We want a crystal with a longitudinal speed of sound of 5.57 km/s, within 0.20 km/s, from a list of 9 crystals with the rock-salt structure. Method: LAK, program: VASP 6.6.1, one candidate per run.

The candidates with their known mean atomic mass:

```
candidate  mean atomic mass (u)
NaCl                         29
MgO                          20
NiO                          37
TaC                          96
HfC                          95
TiC                          30
TiN                          31
GeTe                        100
LaP                          85
```

For crystals with the rock-salt structure, past results show mean atomic mass and longitudinal speed of sound mostly moving in opposite directions: a higher mean atomic mass, a lower longitudinal speed of sound. That steers the search.

Starting with GeTe: 4.02 km/s. That falls short. Trying a lower mean atomic mass with LaP (85 u) gives 5.32 km/s. Too low, so we chose NiO, with a lower mean atomic mass of 37 u. It gives 7.62 km/s. Search closed after three runs without a hit. Going by the results so far and the rule we used to steer the search, the crystal we want should have a mean atomic mass between 37 u and 85 u, but none of the remaining candidates falls in that window. The closest was LaP, at 5.32 km/s.